# A target density among crystals of two elements

The question is which of 14 crystals of two elements has a density of 9.2 g/cm³, within 0.4 g/cm³. The density is calculated one candidate at a time with PBE in CP2K 2026.2.

For every candidate, the mean atomic mass is known in advance. It is listed below.

```
candidate     structure  mean atomic mass (u)
SnP               P-3m1                  74.8
Hg2Pt      antifluorite                 198.8
GeO2           P4_32_12                  34.9
HfSi               Cmmm                 103.3
ZrHf            WC type                 134.9
AlIn            WC type                  70.9
RbH           rock salt                  43.2
Al4Co3               Cm                  40.7
CrP                Pnma                  41.5
Si3Sn             P-3m1                  50.7
Hf3N4             I-43d                  84.5
Ni3S2               R32                  48.0
TiW3               Cmmm                 149.8
MgTi          CsCl type                  36.1
```

For crystals of two elements, earlier results link the mean atomic mass and the density. Where the mean atomic mass is higher, the density is mostly higher. This guides the selection. The search begins with Si3Sn, which gives a density of 3.5 g/cm³. This is too low. A crystal with a higher mean atomic mass is next: HfSi, with 103.3 u. It gives 9.7 g/cm³. The target is estimated at a mean atomic mass of about 99.1 u by a straight line through the last two points, and Hf3N4, with 84.5 u, is the closest remaining choice. It gives 9.1 g/cm³. This matches the target of 9.2 g/cm³ within the tolerance. It is the crystal that was sought.